**Search over biaxial strain in the (001) plane for a target in-plane stress in Zr2HfTiO8 (P-1)**

The following runs, performed with MACE-MPA-0 in MACE 0.3.16, seek the biaxial strain in the (001) plane that brings the in-plane stress of Zr2HfTiO8 (P-1) to -9.9 GPa, with a tolerance of 0.9 GPa. Calculations are available only at the following settings: -3, -1.5, +1.5 and +3 %.

At +1.5 %, the initial calculation yields 4.5 GPa. So far the result is too high. It is known that more stretching needs more tensile stress. The search therefore moves to -3 %, which yields -10.3 GPa. This lies within the tolerance around the target of -9.9 GPa, and the search ends after two runs. If the runs are interpolated, a value of precisely -9.9 GPa corresponds to a setting of approximately -2.88 %.